**Band gap as the selection criterion among crystals that contain lithium**

Which of 12 crystals that contain lithium has a band gap of 0.526 eV, within 0.100 eV? To answer this, r2SCAN calculations in VASP 6.6.1 were run for one candidate at a time.

Earlier calculations had already given the mean nearest-neighbour distance for every candidate. These values are shown in the table.

| candidate | structure | mean nearest-neighbour distance (Å) |
|---|---|---|
| LiRh2Si2 | P4/mbm | 2.49 |
| LiBC | P6_3/mmc | 1.84 |
| LiTa2AgO6 | Cmmm | 2.08 |
| LiLaTi2O6 | P4/mmm | 2.08 |
| Li6WO6 | R-3 | 1.90 |
| LiNbS3 | R3c | 2.35 |
| Li2SnPbO4 | P-6m2 | 2.11 |
| LiGaSi | half-Heusler | 2.54 |
| LiLaCdSbAs | Pmmm | 2.89 |
| LiYTi2O6 | Pmn2_1 | 1.93 |
| Li7Mn4IrO12 | C2 | 1.96 |
| LiNbO3 | cubic perovskite | 2.13 |

For crystals that contain lithium, earlier results indicated that the band gap was mostly smaller when the mean nearest-neighbour distance was larger. Candidates were picked on that basis. The first calculation, for LiBC, returned 1.089 eV. Above target, so the search moved to a larger mean nearest-neighbour distance: Li7Mn4IrO12 (1.96 Å) gave 0.574 eV. This was the crystal sought, and the search for 0.526 eV ended after two runs.